# Required pressure for a target effective electron mass in Si2SnO6 (C2)

For Si2SnO6 (C2), which pressure gives an effective electron mass of 0.60 mₑ within 0.01 mₑ? Calculations with PBE in VASP answer this. Runs are possible at 0, 3, 6 and 9 GPa only.

Run 1 at 6 GPa gives 0.53 mₑ. Too low, and one point cannot show the trend. Second run at 3 GPa: 0.56 mₑ. The last two points, joined by a straight line, hit the target near −1.0 GPa. Next run: 0 GPa. Result: 0.60 mₑ. The target was 0.60 mₑ. This result is within the tolerance, so the search stops.